Finding a crystal with a chosen electron affinity among films that contain indium

Among 8 films that contain indium, we look for one whose electron affinity comes to 4.20 eV, allowing 0.03 eV either way. We calculate the electron affinity with RPBE in SIESTA 5.4.2, one crystal at a time. These calculations did not relax the structures themselves. The structures had already been relaxed with PBE. The following table gives one value per candidate: its band gap, as found in earlier calculations.

| candidate | crystal structure | film | band gap (eV) |
|---|---|---|---|
| In5AsP4(100) | Imm2 | 8.5 Å | 1.4 |
| Ga2In3As2P3(100) | Imm2 | 6.2 Å | 0.4 |
| AlIn4As5(11-20) | R3m | 6.5 Å | 0.6 |
| Ga2InAs3(100) | I-4m2 | 10.4 Å | 0.9 |
| GaInN2(110) | I-42d | 6.8 Å | 0.9 |
| In2SbAs(11-20) | R3m | 9.1 Å | 0.8 |
| In5As2P2N(11-20) | R3m | 4.2 Å | 1.7 |
| InN(10-10) | wurtzite | 9.3 Å | 0.5 |

When we choose among the candidates, a pattern from earlier results helps. In films that contain indium, those with a larger band gap mostly have a smaller electron affinity.

Our first choice is In5AsP4(100), and the calculation gives 3.60 eV. Too low. So the next pick has a smaller band gap. In2SbAs(11-20), with 0.8 eV, gives 3.74 eV. Since the value is too low, a crystal with a smaller band gap is chosen next. This is InN(10-10), with 0.5 eV, and it gives 4.41 eV. A linear estimate from the last two results suggests a band gap of about 0.6 eV. Among the crystals still left, AlIn4As5(11-20) is nearest, at 0.6 eV. Its result is 4.22 eV. We can stop here: this crystal meets the target of 4.20 eV.